Among 15 crystals of space group Fd-3m, we looked for one with a band gap of 2.003 eV, within 0.200 eV. The band gap was calculated with HSE06@PBE in GPAW, candidate by candidate. Before these calculations, the structures were relaxed with PBE.

The table below lists the known mean atomic mass of each candidate.

| candidate | mean atomic mass (u) |
|---|---|
| Hf3N4 | 84 |
| Sr2Ta2O7 | 59 |
| CsAlO2 | 48 |
| Ga2Ge2O7 | 36 |
| CO2 | 15 |
| NaBiSe2 | 97 |
| CaMgO2 | 24 |
| AlTlO2 | 66 |
| Ta2Zn2O7 | 55 |
| NaAlO2 | 20 |
| Y2Zr2O7 | 43 |
| Ta2Cd2O7 | 64 |
| HfS2 | 81 |
| KAlO2 | 25 |
| Ba2Ta2O7 | 68 |

We relied on a trend seen in crystals of space group Fd-3m. Where the mean atomic mass was higher, the band gap was mostly smaller. The next candidate was picked on that basis.

1. The search began with Sr2Ta2O7, which gave 3.535 eV.
2. Above the target. A crystal with a higher mean atomic mass was needed. We took Hf3N4 (84 u), which gave 2.064 eV.

This crystal met the target of 2.003 eV. The search ended.